Target: a surface energy of 0.34 J/m² within 0.03 J/m², among 11 films that contain calcium. Each candidate is calculated in turn with SevenNet-0 in SevenNet 0.13.0. For each candidate, the mean nearest-neighbour distance from earlier calculations is as follows.

```
candidate       crystal structure    film  mean nearest-neighbour distance (Å)
SrCaCdPt2(010)               Imm2   5.8 Å                                 2.76
SrCa4O5(010)                 C2/m   3.4 Å                                 2.17
CaZn2Si2(100)                Imm2   6.1 Å                                 2.60
CaNiGe(100)                P4/nmm  12.4 Å                                 2.56
CaLaAlO4(100)                I4mm   9.3 Å                                 2.02
SrCaTeS(11-20)                R3m   6.6 Å                                 2.91
CaBi2(001)                   Cmcm  11.3 Å                                 3.17
Ca2PbF6(10-10)              P-3m1  10.4 Å                                 2.30
CaSnO3(10-11)                 R-3  18.2 Å                                 2.10
CaBe2Ge2(100)              P4/nmm   8.1 Å                                 2.48
CaSe(001)               rock salt  14.7 Å                                 2.95
```

For films that contain calcium, earlier results link a larger mean nearest-neighbour distance mostly to a lower surface energy. The search uses this to choose candidates.

1. The search starts with Ca2PbF6(10-10), whose surface energy comes out as 0.57 J/m².
2. Since the value is too high, the search moves to a larger mean nearest-neighbour distance: CaZn2Si2(100) (2.60 Å), giving 0.56 J/m².
3. Too high, hence a larger mean nearest-neighbour distance. SrCaTeS(11-20), at 2.91 Å, gives 0.61 J/m².
4. SrCaTeS(11-20) moved the result away from the target, so the mean nearest-neighbour distance is not the only factor. The search continues. Since the value is too high, the search moves to a larger mean nearest-neighbour distance: CaBi2(001) (3.17 Å), giving 0.32 J/m².

The result is within the tolerance, and this crystal is the one sought.